To find where the density of states near the Fermi level of Fe4Ni5Pt (P2/m) comes to 0.89 states/eV per atom, within 0.01 states/eV per atom, we vary the biaxial strain in the (100) plane and calculate each setting with PBE in FLEUR. A prior relaxation with PBEsol fixes the crystal structures used here. We can compute the crystal only at -4.5, -3, -1.5 and 0 %.

Starting at 0 %, we get 0.75 states/eV per atom. The search starts at an extreme setting, and the value there is too low. That leaves only one direction to go. Setting −3 % comes next and yields 0.79 states/eV per atom. The direction is right, the distance not yet. At −4.5 %, the value is 0.89 states/eV per atom. This result lies close enough to the target of 0.89 states/eV per atom, and the search ends after three runs.